To find a crystal with a density of 3.16 g/cm³ within 0.20 g/cm³ among 11 crystals of two elements, candidates are calculated one after another with PET-MAD-S 1.6 in UPET 0.3.1. Each candidate comes with a known mean atomic mass, listed here.

| candidate | structure | mean atomic mass (u) |
|---|---|---|
| Si3Ge5 | P3m1 | 55.93 |
| MoSi2 | P6/mmm | 50.71 |
| ZnO2 | Pa-3 | 32.46 |
| PdBi | P2_1/c | 157.70 |
| TiAl5 | P-3m1 | 30.46 |
| CuAg3 | Cu3Au type | 96.79 |
| GaSn | I-4m2 | 94.22 |
| SiGe5 | Imm2 | 65.21 |
| TiSe | Pnma | 63.42 |
| SiSn | zinc blende | 73.40 |
| MoC | WC type | 53.98 |

Earlier results show a trend among crystals of two elements: the mean atomic mass and the density mostly rise together, so a higher mean atomic mass points to a higher density. The candidates are chosen accordingly.

MoSi2 comes first and gives 6.23 g/cm³. With the result above the target, the search moves to a lower mean atomic mass and takes TiAl5 (30.46 u), which gives 3.13 g/cm³. With this result the crystal sought is found, and no further candidates are examined.